Goal: pick, from 9 crystals that contain silicon, a crystal with a volume per atom of 12.20 Å³ within 0.50 Å³. The volume per atom comes from GFN1-xTB runs in tblite, one candidate at a time.

Each candidate's mean atomic mass is already known and appears below.

```
candidate  structure  mean atomic mass (u)
SiGe2       fluorite                    58
SiGe2           P3m1                    58
Si5Sn             Pm                    43
SiSn5           P3m1                   104
Si7SnC8         P3m1                    26
Si6SnC            Cm                    37
Si6SnPb          R3m                    62
SiGe4Sn4C       Imm2                    81
SiGe2Sn         P31m                    73
```

Among crystals that contain silicon, those with a higher mean atomic mass mostly have a larger volume per atom, according to earlier results. We use this to choose the next candidate.

First, Si7SnC8 yields 11.52 Å³. To raise the value, we pick a crystal with a higher mean atomic mass, Si5Sn at 43 u. It gives 23.34 Å³. Above target. Next comes Si6SnC, with a lower mean atomic mass (37 u), and the result is 19.48 Å³. After three runs, the search stops with no hit. The rule that guides it points to a mean atomic mass from 26 u to 37 u, and the remaining candidates all lie outside that window. Si7SnC8 comes closest, with 11.52 Å³.